This section describes a search for the pressure at which the calculated mean nearest-neighbour distance of SiO2 (P3_221) equals 1.5895 Å within 0.0005 Å. All runs used BKS as implemented in LAMMPS 22 Jul 2025. Runs are available at 0, 1.5, 3 and 4.5 GPa and at no other settings.

A calculation at 0 GPa gives a value of 1.5961 Å. Because pressure usually brings the atoms closer together, a result that is too high points towards 3 GPa. The calculation at that setting gives 1.5893 Å.

This meets the target within the tolerance, and the search is therefore complete. Interpolation between the calculated points suggests that exactly 1.5895 Å corresponds to approximately 2.91 GPa.